### Finding the pressure for a target density in ZnHgS2 (R3m)

The task is to find the pressure that gives ZnHgS2 (R3m) a density of 6.350 g/cm³. The result may differ from the target by 0.030 g/cm³. Each run uses PET-MAD-S 1.6+D3(BJ) in UPET 0.3.1. Runs can be carried out at 0, 2, 4 and 6 GPa and at no other settings.

At 0 GPa, the first run gives 6.149 g/cm³. The last value was too low. It is known that pressure raises the density. We therefore try 2 GPa. With this setting the result is 6.330 g/cm³. The result falls inside the tolerance. The search is complete.